Screening crystals of space group R3 for a target effective electron mass

Using HSE06 in VASP, we calculate the effective electron mass of 8 crystals of space group R3 one by one until one reaches 0.648 mₑ within 0.020 mₑ.

Earlier calculations give the minimum direct gap of each candidate, as the table lists.

<table>
<tr><th>candidate</th><th>minimum direct gap (eV)</th></tr>
<tr><td>GaIn6P7</td><td>1.56</td></tr>
<tr><td>BaSrScBiO6</td><td>3.76</td></tr>
<tr><td>AlIn6Sb7</td><td>0.56</td></tr>
<tr><td>InCuSi2O6</td><td>2.45</td></tr>
<tr><td>GaIn6As7</td><td>0.50</td></tr>
<tr><td>BaSrScNbO6</td><td>4.46</td></tr>
<tr><td>BaSrScSbO6</td><td>5.60</td></tr>
<tr><td>GaIn6Sb7</td><td>0.34</td></tr>
</table>

Among crystals of space group R3, a larger minimum direct gap mostly goes with a larger effective electron mass, according to earlier results. The search uses this to pick the next candidate.

We begin with InCuSi2O6, which gives 0.364 mₑ. The result falls short of the target. We therefore pick BaSrScBiO6, whose minimum direct gap is larger at 3.76 eV, and obtain 0.580 mₑ. From a linear estimate, the target lies at a minimum direct gap of about 4.17 eV. Among the candidates left, BaSrScNbO6 is closest with 4.46 eV, giving 0.657 mₑ. It is the crystal the search is after, so no further candidate is checked.